This page follows a search among 12 crystals that contain selenium for a net spin moment per atom of 0.144 μB, within 0.007 μB. Each candidate gets its own r2SCAN+rVV10 calculation in VASP 6.6.1. All structures come from a prior relaxation with rev-vdW-DF2. Previous calculations supply the density of states near the Fermi level for all candidates. We list them here.

| candidate | DOS within 0.2 eV of the Fermi level (states/eV per atom) |
|---|---|
| HfVPtSe6 (P3m1) | 0.3 |
| VPt2Se6 (P-3m1) | 0.4 |
| VPtSe4 (P-3m1) | 0.4 |
| Zr2VSe6 (P-3m1) | 0.3 |
| VPtTe2Se2 (P-6m2) | 0.6 |
| CrNiAs2Se6 (C2) | 0.3 |
| VReSe2S2 (P-6m2) | 0.4 |
| TiVPtSe6 (P3m1) | 0.4 |
| VPtSnSe6 (P3m1) | 0.3 |
| TiPtTe2Se2 (P-3m1) | 0.5 |
| FeSe (wurtzite) | 0.9 |
| Re2Te3Se (P3m1) | 0.5 |

Earlier results for crystals that contain selenium suggest a rule of thumb. If the density of states near the Fermi level is higher, the net spin moment per atom is mostly larger as well, and this steers the search.

1. The first candidate is Zr2VSe6, and its net spin moment per atom comes out as 0.123 μB.
2. We need a higher result, so we take VPt2Se6, with a higher density of states near the Fermi level of 0.4 states/eV per atom. The calculation gives 0.146 μB.

So this crystal is the one we look for, found after two runs.